The question is at which pressure the lattice parameter a of GaBPN (P3m1) reaches 2.575 Å, within 0.001 Å. I answer it with vdW-DF-C09 calculations in SIESTA. My calculations are restricted to the settings 0, 2, 4 and 6 GPa, so I cannot evaluate any value in between.

The first run, at 0 GPa, gives 2.601 Å. So far the value is too high. It is known that pressure usually shortens the lattice parameters. I therefore choose 2 GPa as the next setting and obtain 2.591 Å. Drawing a straight line through the last two runs puts the target at roughly 5.2 GPa. I take 6 GPa, the nearest available, and get 2.575 Å. This is within the tolerance, so I stop here.

All runs described so far are summarized below in the order in which I carried them out.

| pressure (GPa) | a (Å) |
|---|---|
| 0 | 2.601 |
| 2 | 2.591 |
| 6 | 2.575 |